### Selecting from crystals of space group Cm by density

Using r2SCAN in VASP 6.6.1, the density is calculated candidate by candidate until one of the 11 crystals of space group Cm comes within 0.200 g/cm³ of 4.333 g/cm³. Below, each candidate is shown with its mean atomic mass, which is available in advance.

```
candidate       mean atomic mass (u)
Si2Ge3Sn3                      78.77
TaAgW3                        168.07
GaIn3Sb2As2                   100.94
YSc4InN6                       38.97
TaWMoP3                        92.28
MgZn2CdTe4                     97.23
YScB4N6                        21.76
Ge3Sb2Te3Se3                   98.28
In4SbAs2P                      95.23
Al2GaCd3As3Se3                 76.88
Ga3In3Sb5As                   103.11
```

Within crystals of space group Cm, earlier results point to a higher density for those with a higher mean atomic mass, in most cases. This serves as a guide in the search.

A first calculation for YSc4InN6 yields a density of 5.289 g/cm³. The result exceeds the target. Moving to a lower mean atomic mass, the next candidate is YScB4N6 (21.76 u), which gives 4.344 g/cm³. This is the crystal that was looked for, so the search ends here.